The goal is a density of 5.98 g/cm³ for HfTi2SiO8 (Pm), give or take 0.01 g/cm³. The question is what strain along [010] under uniaxial stress gets there. We use LDA calculations in SIESTA 5.4.2 to find out. Runs were possible at a fixed set of settings only. These were -1.5, 0, +1.5 and +3 %.

We start at 0 %. The result is 5.95 g/cm³.
The search tries -1.5 % next and gets 5.98 g/cm³. The reason for this choice is simple. The value was too low, and stretching a crystal usually lowers its density.
The value is within the tolerance. No further runs are needed.